Here there are 15 crystals that contain chromium, and the goal is the one whose maximum zone-centre phonon frequency without LO shift comes to 145 cm⁻¹, within 30 cm⁻¹. Each candidate is calculated separately with PET-OMat-S, using UPET 0.3.1.

Here is the volume per atom for each candidate, taken from earlier calculations:

| candidate | structure | volume per atom (Å³) |
|---|---|---|
| CrFeO3 | R-3 | 10.448 |
| MnCr2Ni2Pt3 | Cmmm | 13.475 |
| Mn2CrNi3P3 | Amm2 | 11.471 |
| Cr5Fe | Cmmm | 11.476 |
| VCrAs2 | P-3m1 | 15.832 |
| Hf2Nb2CrN5 | I4/mmm | 10.973 |
| TiVCrN3 | P-3m1 | 9.032 |
| CrMoTe6 | Fm-3m | 38.255 |
| CrW2TeO12 | Imm2 | 13.928 |
| ScCrH2 | Pmmm | 10.092 |
| TaCrMo4N6 | P3m1 | 9.966 |
| CrCo2ReP2 | Pmn2_1 | 11.536 |
| CrGa2B2 | Imm2 | 11.688 |
| TiCrPb2O6 | P4/mmm | 12.230 |
| CrAuTe2 | P-3m1 | 23.704 |

Among earlier results for crystals that contain chromium, those with a larger volume per atom mostly have a lower maximum zone-centre phonon frequency without LO shift, so that is what guides the choice here.

First up is MnCr2Ni2Pt3, which gives 241 cm⁻¹. The value lies above the target. A crystal with a larger volume per atom should help, so VCrAs2 (15.832 Å³) is next, giving 280 cm⁻¹. The result for VCrAs2 moved away from the target, against the rule of thumb, so the volume per atom isn't the whole story. Still, the search goes on. We're above the target, so we pick CrAuTe2, whose volume per atom of 23.704 Å³ is larger. That gives 173 cm⁻¹. So the search stops here, since this crystal is the one we were after, found after three runs.